### Searching crystals that contain platinum for a target density of states near the Fermi level

Among 11 crystals that contain platinum, we look for a density of states near the Fermi level of 0.34 states/eV per atom, give or take 0.05 states/eV per atom. The candidates are calculated one after another using PBE in SIESTA 5.4.2.

Here is the mean nearest-neighbour distance of each candidate, as found in earlier calculations.

```
candidate       structure  mean nearest-neighbour distance (Å)
PtIr3          Cu3Au type                                2.754
NiPt3Si4             I4mm                                2.430
Pt3IrSi4             I4mm                                2.455
FePt                 R-3m                                2.699
AgPtRu3               R3m                                2.667
CoPt3Si2Ge2            Pm                                2.428
Ca2VPtO6             C2/m                                2.055
NiCuPt       half-Heusler                                2.441
Ti2PdPtSi4             Pm                                2.464
VNiPt                Imm2                                2.602
CuAgPt               P3m1                                2.682
```

In earlier results for crystals that contain platinum, mean nearest-neighbour distance and density of states near the Fermi level mostly rise together: a larger mean nearest-neighbour distance tends to mean a higher density of states near the Fermi level. First up is PtIr3. Its density of states near the Fermi level is 1.33 states/eV per atom. Too high. We move to CoPt3Si2Ge2, whose mean nearest-neighbour distance is smaller at 2.428 Å, and get 0.31 states/eV per atom. That is a hit: CoPt3Si2Ge2 gives 0.31 states/eV per atom, close enough to 0.34 states/eV per atom, found after two runs.